## Finding the biaxial strain in the (0001) plane at which Ba6NaLiN2 (P-6m2) reaches the wanted density

The question here is at which biaxial strain in the (0001) plane the density of Ba6NaLiN2 (P-6m2) reaches 3.562 g/cm³, within 0.010 g/cm³. I answered it with PBEsol calculations in VASP. I should say that runs are possible at 0, +1, +2 and +3 % and at nothing in between.

I started at +2 %, which gave 3.489 g/cm³. The value so far is too low. Since stretching a crystal usually lowers its density, the next setting belongs on the side that corrects this, so I tried +1 %, which gives 3.556 g/cm³. That meets the target within the tolerance, so there was no need to go further. In all, the search used two runs.